Using VASP at the r2SCAN level, I search 13 films that contain aluminium for a minimum direct gap of 1.5 eV, with a tolerance of 0.1 eV, calculating one candidate at a time. For each candidate, earlier calculations provide the mean nearest-neighbour distance, which I list below.

| candidate | crystal structure | film | mean nearest-neighbour distance (Å) |
|---|---|---|---|
| AlGa4As5(11-20) | R3m | 6.0 Å | 2.44 |
| AlN(110) | zinc blende | 7.8 Å | 1.84 |
| AlGa4Sb5(100) | Imm2 | 8.8 Å | 2.65 |
| Al2InSbAs2(100) | Imm2 | 10.5 Å | 2.51 |
| AlGa2As3(11-20) | P3m1 | 8.0 Å | 2.43 |
| Al4GaSb2As3(11-20) | R3m | 6.2 Å | 2.49 |
| AlGa2Sb2As(11-20) | P3m1 | 4.2 Å | 2.51 |
| Al2InSb3(100) | I-4m2 | 8.9 Å | 2.69 |
| Al2SbAs(11-20) | P3m1 | 8.4 Å | 2.48 |
| AlGaAsP(11-20) | P3m1 | 7.9 Å | 2.36 |
| AlGaAsN(11-20) | R3m | 3.6 Å | 1.96 |
| Al5SbAs3P(010) | Cm | 8.1 Å | 2.42 |
| AlGaInAs3(010) | Imm2 | 8.2 Å | 2.47 |

Since earlier results for films that contain aluminium mostly pair a larger mean nearest-neighbour distance with a smaller minimum direct gap, I use the mean nearest-neighbour distance to pick which candidate to try.

AlN(110) is calculated first and gives 3.3 eV. The value lies above the target, so I select Al5SbAs3P(010), with a larger mean nearest-neighbour distance of 2.42 Å. I find 1.5 eV. I therefore take this crystal as the one I was looking for, since its result meets the target within the tolerance. In total I made two runs.